**GaAlN2 (Cm): setting the mean nearest-neighbour distance by biaxial strain in the (001) plane**

The question is which biaxial strain in the (001) plane brings the mean nearest-neighbour distance of GaAlN2 (Cm) to 1.897 Å, within 0.001 Å. Calculations with PBEsol in VASP 6.6.1 answer it. The available settings are -2.4, -1.6, -0.8 and 0 %. No others can be run.

Starting at 0 % yields 1.905 Å. So far the result is too high. Since stretching a crystal usually moves its atoms apart, the next setting is -1.6 %. It gave 1.893 Å. A straight line through the last two results points to roughly -1.07 %. The next run uses -0.8 %, the nearest setting. It yields 1.900 Å. Settings -1.6 % and -0.8 % are neighbours. Their results enclose 1.897 Å. Neither is within the tolerance. The nearest result belongs to -0.8 %: 1.900 Å. A linear estimate gives about -1.14 %.

Run log, in order of execution:

```
strain (%)	mean nearest-neighbour distance (Å)
0	1.905
-1.6	1.893
-0.8	1.900
```